We want the share of Sb replaced by N at which AlSb (zinc blende) has a mean nearest-neighbour distance of 2.1530 Å, give or take 0.0400 Å. The runs below use PET-MAD-S 1.6 in UPET. The choice is limited to 0, 33.3, 66.7 and 100 %, so any answer has to be one of those.

Starting at 100 %, the run gives 1.8923 Å. Since the opening run sat at an extreme of the available settings and fell short, there is only one direction left to go. The next choice is therefore 66.7 %, which gives 2.0506 Å. The linear estimate through the last two runs is about 45 %. Running the nearest setting, 33.3 %, gives 2.1730 Å. The result is within the tolerance around the target, which ends the search after three runs.